For ZnS (P6_3mc), the question was at which biaxial strain in the (0001) plane its in-plane stress would equal −2.5 GPa, within 0.2 GPa. It was answered with PBE calculations run in Quantum ESPRESSO. The settings open to the runs were limited to -1.6, -0.8, +0.8 and +1.6 %.

A first run was made at −0.8 %, giving −1.2 GPa. The value so far was too high. Since more stretching needs more tensile stress, the next run used −1.6 %, which gave −2.4 GPa. Since this lay within the tolerance, the search was complete.